At which pressure does the lattice parameter a of Ti2AlMoC2 (P6_3mc) come to 3.0431 Å, within 0.0020 Å? We answer this with PBE calculations in SIESTA. We can run the calculation at 0, 2.5, 5 and 7.5 GPa, and at no other setting.

The first run is at 0 GPa. It gives 3.0563 Å.
The value so far is too high. We know that pressure usually shortens the lattice parameters. The next setting is therefore 2.5 GPa. It gives 3.0427 Å.
This is close enough. The search is complete after two runs.